This entry tracks the search for the pressure that brings the lattice parameter c of Ti2TaNbN4 (P2/m) to 5.321 Å, within 0.003 Å, using PBE calculations in VASP 6.6.1. Runs exist for 0, 4, 8 and 12 GPa and for no other settings.

A first calculation at 0 GPa comes out at 5.341 Å. So far the result is too high. We know that pressure usually shortens the lattice parameters, so the search moves to 8 GPa. That run gives 5.298 Å. Going by a straight line through the last two runs, the target should be at about 3.7 GPa. Running at the nearest setting, 4 GPa, gives 5.319 Å. This lands within the tolerance around the target of 5.321 Å, so no further runs are needed.